Problem: at which strain along [100] under uniaxial stress does the uniaxial stress of ZrHfN2 (P4/mmm) reach -4.9 GPa, within 0.5 GPa? We answer this with calculations using SevenNet-0 in SevenNet. Only the settings -2, -1, +1 and +2 % are available for the calculations.

A first calculation at +2 % yields 4.6 GPa. Physics helps here: more stretching needs more tensile stress. The current value is too high. So we move to -1 %. Its result is -2.3 GPa. The linear estimate is -2.1 %. Of the available settings, -2 % is nearest. It yields -4.7 GPa. This lies within the tolerance, so we are done.